## Crystals of space group R3m that contain oxygen: search for a prescribed minimum direct gap

The aim is to identify which of 11 crystals of space group R3m that contain oxygen has a minimum direct gap of 3.520 eV, within 0.100 eV. The minimum direct gap is calculated for one candidate at a time, using LDA in SIESTA. The atomic positions and cell parameters were fixed at the result of a preceding relaxation with PBEsol.

For all candidates, the mean atomic mass is available in advance. The values are as follows.

```
candidate,mean atomic mass (u)
Sc2ZnO4,31.3
MgGaInO4,39.0
Sc2O3,27.6
Al2O3,20.4
ZnSnO2,54.0
ScZnAlO4,28.8
Ga2O3,37.5
In2O3,55.5
MgAl2O4,20.3
BaSrZr2O6,50.3
NaNbO3,32.8
```

Earlier results for crystals of space group R3m that contain oxygen show that those with a higher mean atomic mass mostly have a smaller minimum direct gap. This relation is used to guide the choice of candidates.

The first calculation is carried out for ZnSnO2 and yields a minimum direct gap of 0.800 eV.

Since the result falls short of the target, the next candidate should have a lower mean atomic mass. Sc2O3, at 27.6 u, is selected and yields 3.483 eV.

With this result the search is complete after two runs. The crystal matches 3.520 eV within the tolerance.